Problem: at which biaxial strain in the (10-10) plane does the minimum direct gap of GaN (wurtzite) reach 3.357 eV, to within 0.030 eV? This is answered by calculations with PBE0 in the unnamed plane-wave code. We may carry out runs at 0, +1, +2 and +3 % and at no intermediate or additional settings.

A first calculation at 0 % yields 3.924 eV. The first run, at the outermost setting, gave a value that is too high. With that, the search can only move in one direction. Next comes +1 %, with a result of 3.742 eV.

A straight line through the two latest results meets the target near +3.1 %, so the next run is at +3 %: 3.374 eV. The target of 3.357 eV is met at +3 % (3.374 eV), after three runs.